Setting the electronic permittivity of HfO2 (P4_2/nmc) through the choice of biaxial strain in the (100) plane

At which biaxial strain in the (100) plane does the electronic permittivity of HfO2 (P4_2/nmc) reach 5.189, within 0.005? PBEsol calculations in VASP answer this. No setting other than -2.4, -1.2, 0, +1.2 and +2.4 % can be run.

A first calculation at 0 % yields 5.133. Since one run cannot tell which way raises the value, the next run is at -2.4 %, giving 5.190. That meets the target 5.189 within the tolerance. Search complete after two runs.